Using VASP with PBEsol, a series of runs for Ti2N (I4_1/amd) was made to locate the share of N replaced by C that gives a lattice parameter b of 5.9034 Å to within 0.0070 Å. At 0, 25, 50, 75 and 100 %, and at no other setting, runs could be performed.

At 25 %, the initial value is 5.8424 Å. With the result too low and no direction yet known, a second calculation at 0 % gives 5.8116 Å.

Joining the last two runs by a straight line gives an estimate of about 75 %, and the closest setting that can be used, 75 %, gives 5.9179 Å. The target lies between the results at 25 % and 75 %, so the next run is at 50 %, between the two, and gives 5.8819 Å. Although 5.9034 Å falls between the results for the neighbouring settings 50 % and 75 %, neither comes within the tolerance. Of the two, 75 % is closer, giving 5.9179 Å. Interpolating linearly between them places the target at about 65 %.